## Finding the biaxial strain in the (001) plane that gives AlNi (CsCl type) the wanted maximum zone-centre phonon frequency without LO shift

To find the biaxial strain in the (001) plane that brings the maximum zone-centre phonon frequency without LO shift of AlNi (CsCl type) to 300 cm⁻¹, within a tolerance of 1 cm⁻¹, a sequence of PBEsol calculations was run with SIESTA. Because runs can be performed only at -1.5, -0.75, 0, +0.75 and +1.5 %, the discussion that follows is confined to these settings.

Starting at 0 %, one obtains 309 cm⁻¹. The result exceeds the target, but one run alone does not reveal which way to move, so a further calculation at +0.75 % follows and gives 306 cm⁻¹. A linear estimate based on the two latest runs gives roughly +2.25 %, and the calculation at the closest available setting, +1.5 %, returns 300 cm⁻¹. The result is therefore close enough to the target, and the search concluded after three runs.